The question here is which of 12 crystals that contain silicon has a refractive index of 1.34, within 0.06. We calculate the refractive index for one candidate at a time with PBE in VASP 6.6.1. From previous calculations, we already know the minimum direct gap of every candidate. They are listed below.

```json
[
  {"candidate": "SiO2", "structure": "R32", "minimum direct gap (eV)": 5.6},
  {"candidate": "SiSnC2", "structure": "P-4m2", "minimum direct gap (eV)": 2.0},
  {"candidate": "Si5GeSnC5", "structure": "R3", "minimum direct gap (eV)": 2.2},
  {"candidate": "HfSiO4", "structure": "P-42_1m", "minimum direct gap (eV)": 3.2},
  {"candidate": "Li8SiGeO8", "structure": "Amm2", "minimum direct gap (eV)": 4.5},
  {"candidate": "SiO2", "structure": "P3_221", "minimum direct gap (eV)": 6.0},
  {"candidate": "Si5SnC6", "structure": "P31m", "minimum direct gap (eV)": 2.5},
  {"candidate": "Rb2SiF6", "structure": "Fm-3m", "minimum direct gap (eV)": 7.0},
  {"candidate": "Si2GeN4", "structure": "I-42d", "minimum direct gap (eV)": 3.2},
  {"candidate": "SiO2", "structure": "Fd-3m", "minimum direct gap (eV)": 5.4},
  {"candidate": "Hf2SiSnO8", "structure": "P2", "minimum direct gap (eV)": 3.7},
  {"candidate": "Hf3SiO8", "structure": "C2/m", "minimum direct gap (eV)": 2.7}
]
```

To choose among the candidates, we lean on earlier results for crystals that contain silicon. In those, a larger minimum direct gap mostly came with a lower refractive index. The first candidate is SiO2 (R32), and its refractive index comes out as 1.45. The result is above the target, so we move to a larger minimum direct gap and try SiO2 (P3_221), at 6.0 eV. It gives 1.55. For SiO2 (P3_221), the value went the wrong way despite the rule of thumb. Clearly the minimum direct gap does not tell the whole story, but we keep going. To bring the value down, we choose a crystal with a larger minimum direct gap, namely Rb2SiF6 (7.0 eV). The result is 1.37. This is close enough to the target of 1.34, so the search ends with this crystal after three runs.